# Setting the ionisation energy of SiC (zinc blende) by variation of thickness of a hydrogen-capped film with (110) faces

Task: find the thickness of a hydrogen-capped film with (110) faces at which SiC (zinc blende) has an ionisation energy of 5.34 eV (tolerance 0.01 eV). Calculations are run with r2SCAN in GPAW. Calculations can be carried out at 4.6, 6.2, 7.7 and 9.2 Å and at no other settings.

Run 1, at 9.2 Å: 5.27 eV. The first run was made at an end of the available range and gave a value that was too low, so only settings on one side remain. 7.7 Å was run next and gave 5.29 eV.

The last step went the right way but not far enough, so 6.2 Å is tried next. It gives 5.34 eV. This meets the target of 5.34 eV within the tolerance. No further runs were made.